This search looks among 12 crystals that contain sulfur for a formation energy of -0.5851 eV/atom within 0.0600 eV/atom. Each candidate is calculated in turn with MACE-MPA-0+D3(BJ) in MACE.

Earlier calculations already provide volume per atom for all candidates, summarised in this table.

| candidate | structure | volume per atom (Å³) |
|---|---|---|
| Mg3SeS2 | P3m1 | 23.7 |
| SnSeS | I2_12_12_1 | 27.9 |
| NaAg2PS4 | P-42c | 22.2 |
| Bi5SbTe8S | Cm | 32.6 |
| NaLiY2S4 | P1 | 20.6 |
| GaInSeS | Pm | 26.0 |
| TiSnSe2S2 | P3m1 | 22.3 |
| LiAgS | Cmcm | 17.5 |
| Ga2SeS | P3m1 | 23.4 |
| NaLiY2S4 | P-1 | 20.6 |
| HfSnSe2S2 | Pm | 23.8 |
| GaIn3Se2S2 | P3m1 | 27.2 |

In earlier results for crystals that contain sulfur, volume per atom and formation energy mostly rise together: a larger volume per atom goes with a higher formation energy. This guides the choice.

1. A first calculation on NaLiY2S4 (P-1) yields -1.9771 eV/atom.
2. The value lies below the target. A candidate with a larger volume per atom is needed. SnSeS, at 27.9 Å³, gives -0.3779 eV/atom.
3. From the last two results, a straight line points to a volume per atom of about 27.0 Å³. Closest to that is GaIn3Se2S2, with 27.2 Å³, which gives -0.5504 eV/atom.

The search is complete after three runs, since this crystal meets the target.